Searching crystals that contain tin for a target effective electron mass

Here I try to find, out of 12 crystals that contain tin, one whose effective electron mass is 0.801 mₑ within 0.020 mₑ. Each candidate is calculated separately with PBE in VASP. The table gives the band gap of each candidate, taken from earlier calculations.

```
candidate             band gap (eV)
KSn2BiO6 (Pmm2)                 1.0
CaSnS2 (R-3m)                   1.3
Ge8Sn4Te8SeS3 (P3m1)            0.5
SiGeSn2O8 (P1)                  2.6
BaSr2Sn3O9 (Cmmm)               0.8
Sc2Sn2Te4Se (Cm)                0.6
SrSc2SnO6 (R32)                 1.3
BaSn2PbO6 (P4_2/mcm)            1.2
Si7GeSn2 (Cm)                   0.3
La2BeSnO6 (R-3)                 3.7
Ge3SnSe2S2 (Imm2)               0.5
BaZr2SnO6 (Pmm2)                2.9
```

My choice was guided by earlier results for crystals that contain tin. In these, a larger band gap mostly comes with a larger effective electron mass.

1. Ge3SnSe2S2 comes first, and its effective electron mass is 0.183 mₑ.
2. Too low, so next comes BaZr2SnO6 with a larger band gap of 2.9 eV, giving 0.787 mₑ.

This is the crystal I was looking for.